**Which share of Al replaced by Ga gives Zn2Al3InO8 (Cm) the wanted lattice parameter a**

The target was a lattice parameter a of 17.35 Å for Zn2Al3InO8 (Cm), within 0.01 Å, reached by varying the share of Al replaced by Ga. The calculations used MACE-MPA-0+D3(BJ) in MACE 0.3.16. Runs were possible only at 0, 33.3, 66.7 and 100 %.

A first calculation at 0 % returned 17.19 Å. An initial value below the target, obtained at the limit of the range, left settings on only one side to try. Next was 33.3 %: 17.28 Å.

A straight line through the last two runs reached the target at about 59 %. The nearest available setting, 66.7 %, gave 17.35 Å. This was within the tolerance, and the search for 17.35 Å ended after three runs.